Among 14 crystals that contain strontium, which one has an elastic constant C33 equal to 78.9 GPa, to within 10.0 GPa? We answer this by calculating the elastic constant C33 of candidates in turn, using PBE in the unnamed plane-wave code. Earlier calculations have provided the volume per atom for every candidate. These are collected in the following table.

| candidate | volume per atom (Å³) |
|---|---|
| Sr3AlN3 (P6_3/m) | 19.5 |
| Ba2SrHf3O9 (P4/mmm) | 14.7 |
| Sr2TiPbO6 (P4/mmm) | 14.0 |
| BaSrNb2O6 (P4/mmm) | 13.7 |
| SrCa2F6 (I4/mmm) | 14.9 |
| SrHfO3 (P4/mbm) | 14.0 |
| SrCaTa2O6 (P4/mmm) | 13.2 |
| Sr2ZrHfO6 (P4/mmm) | 14.4 |
| Sr2HfNbO6 (P4/mmm) | 13.9 |
| SrCaNCl (R3m) | 21.3 |
| SrClF (P4/nmm) | 20.4 |
| SrCaGe2O6 (P4/mmm) | 11.1 |
| Sr3BAsO3 (P6_3/mmc) | 20.0 |
| Sr2ZrMnO6 (P4/mmm) | 12.8 |

Earlier results for crystals that contain strontium show that those with a larger volume per atom mostly have a lower elastic constant C33. We use this to guide the choice.

For the first candidate, Sr3AlN3, we obtain an elastic constant C33 of 120.3 GPa. The result is above the target. The next candidate should have a larger volume per atom, and SrClF, at 20.4 Å³, gives 64.0 GPa. Drawing a straight line through the two most recent results, we expect the target near a volume per atom of 20.2 Å³. The closest remaining candidate is Sr3BAsO3, at 20.0 Å³, which yields 74.9 GPa. This crystal is therefore the one we wanted, found after three runs.